Calculations with LDA in the unnamed code are used to find the share of I replaced by Br at which the electron affinity of PbI2 (single layer) is 3.99 eV, within 0.02 eV. The available runs are restricted to 0, 12.5, 50 and 100 %, and no intermediate settings can be computed.

The search begins at 100 %, where the value is 4.46 eV. The search began at an extreme of the available settings. The value obtained there was too high, which leaves only settings on one side. Of these, 50 % is taken next and gives 4.30 eV. The last step went in the right direction but not far enough. The next run, at 12.5 %, further along, gives 4.08 eV. The last step was in the correct direction but too small. A further step to 0 % yields 4.00 eV. This value meets the target of 3.99 eV within the tolerance, and no further run is needed.